The task is to find, among 9 crystals of three elements, one whose minimum direct gap is 4.0 eV to within 0.2 eV. Each candidate is calculated in turn with HSE03 in VASP. Keep in mind that the structures were not relaxed with the same method: the relaxation was done with PBEsol. The mean atomic mass of all candidates is known beforehand and is given in the table.

| candidate | structure | mean atomic mass (u) |
|---|---|---|
| AlIn2P3 | Cc | 58 |
| Ca3PbO | Pm-3m | 69 |
| CsCu2F3 | Cmcm | 53 |
| Sr3SbN | Pm-3m | 80 |
| AlInO3 | R32 | 38 |
| Sb2Te2Se | C2/m | 116 |
| HfGeO4 | P-4m2 | 53 |
| In2AsP | R3m | 84 |
| LaAlO3 | P3m1 | 43 |

Earlier results for crystals of three elements suggest a trend: a higher mean atomic mass usually comes with a smaller minimum direct gap. The choice of candidates follows this trend.

The search starts at HfGeO4, and the minimum direct gap we obtain is 2.3 eV.

The result is below the target, so the next candidate should have a lower mean atomic mass. We take AlInO3, whose mean atomic mass is 38 u, and get 4.3 eV.

A linear estimate from the last two results points to a mean atomic mass near 40 u. The closest remaining candidate is LaAlO3 (43 u), which gives 4.0 eV.

That is within the tolerance, so this crystal is the one we wanted.